We search 13 crystals of space group P321 for a density of 4.33 g/cm³, within 0.30 g/cm³, calculating one candidate at a time with PET-OMat-S in UPET 0.3.1.

The table below gives the known mean atomic mass of every candidate.

<table>
<tr><th>candidate</th><th>mean atomic mass (u)</th></tr>
<tr><td>LiIn2H6</td><td>27.0</td></tr>
<tr><td>LiCu2H6</td><td>15.6</td></tr>
<tr><td>Ta5NbCo2S12</td><td>75.0</td></tr>
<tr><td>SiGeO4</td><td>27.5</td></tr>
<tr><td>Na2SeO3</td><td>28.8</td></tr>
<tr><td>Fe4Co3Ni3Pd2</td><td>65.8</td></tr>
<tr><td>Ta3NbV2N6</td><td>68.5</td></tr>
<tr><td>Al10WMo</td><td>45.8</td></tr>
<tr><td>LiAu2H6</td><td>45.2</td></tr>
<tr><td>Si3SnC2</td><td>37.8</td></tr>
<tr><td>Ta3Nb3Co2S12</td><td>66.2</td></tr>
<tr><td>LiAg2H6</td><td>25.4</td></tr>
<tr><td>Ba3NbGa3Si2O14</td><td>43.2</td></tr>
</table>

Among crystals of space group P321, a higher mean atomic mass has mostly gone with a higher density in earlier results, and the search uses this as a guide. Starting with Ta5NbCo2S12, the result is 7.36 g/cm³. The value is too high, so we turn to Al10WMo, whose mean atomic mass is lower at 45.8 u. Its result is 4.94 g/cm³. A linear estimate from the last two results places the target near a mean atomic mass of 38.4 u. The closest remaining candidate is Si3SnC2, at 37.8 u, with 4.24 g/cm³. This crystal meets the target of 4.33 g/cm³ within the tolerance, and the search stops.